### Among sheets that contain iodine, one with the right density of states near the Fermi level

To find which of 11 sheets that contain iodine reaches a density of states near the Fermi level of 1.09 states/eV per atom, to within 0.02 states/eV per atom, the candidates go through rev-vdW-DF2 calculations in VASP 6.6.1 one at a time. The table shows the mean nearest-neighbour distance for every candidate, taken from earlier calculations.

| candidate | form | mean nearest-neighbour distance (Å) |
|---|---|---|
| FeCoPI | single layer | 2.2431 |
| MoPI | single layer | 2.5630 |
| FeI2 | 2 layers | 2.8033 |
| CoNiAsI | 2 layers | 2.3339 |
| LiFeI4 | single layer | 2.7730 |
| CoI2 | parallel, I over I | 2.6470 |
| Fe2AsI | 3 layers | 2.4821 |
| TaInPI | 3 layers | 2.6188 |
| FeCuI4 | 2 layers | 2.7310 |
| CrPI | turned 180°, P over Cr | 2.5027 |
| CoNiI4 | single layer | 2.6564 |

Within sheets that contain iodine, earlier results link a larger mean nearest-neighbour distance to a higher density of states near the Fermi level in most cases. That link steers the choice.

1. The search starts with CoI2, whose density of states near the Fermi level turns out to be 0.83 states/eV per atom.
2. The value falls short, which calls for a larger mean nearest-neighbour distance. Next comes FeI2, with 2.8033 Å, and it yields 1.10 states/eV per atom.

That is close enough to the target to end the search, after two runs, with this crystal.